This search looks for the biaxial strain in the (010) plane that gives CuSn4 (Ccce) a volume per atom of 24.341 Å³, allowing 0.060 Å³. All runs are done in MACE 0.3.16 with MACE-MPA-0. The available settings are restricted to -3, -1.5, 0, +1.5 and +3 %.

The search starts at 0 %, which gives 24.646 Å³. The current value is too high. Since stretching a crystal usually gives it more volume, the next run moves to -1.5 %, which gives 24.346 Å³. With this result inside the tolerance of the target, the search is complete.